### Which strain along [001] under uniaxial stress sets the density of states near the Fermi level of HfCrFe2 (P4/mmm) to a given value

For HfCrFe2 (P4/mmm), I searched for the strain along [001] under uniaxial stress that gives a density of states near the Fermi level of 1.227 states/eV per atom within 0.008 states/eV per atom, using LDA in FLEUR. Geometries come from an earlier relaxation with PBEsol. The setting can only take the values -3.6, -2.4, -1.2 and 0 %.

I began at 0 % and got 1.072 states/eV per atom.

Too low at the extreme setting means the remaining settings are all on one side. The next run uses −2.4 % and returns 1.158 states/eV per atom.

The last two runs, joined by a straight line, reach the target at roughly −4.3 %. At −3.6 %, the nearest possible setting, the result is 1.227 states/eV per atom.

That is within the tolerance of the target, so the search stops here after three runs.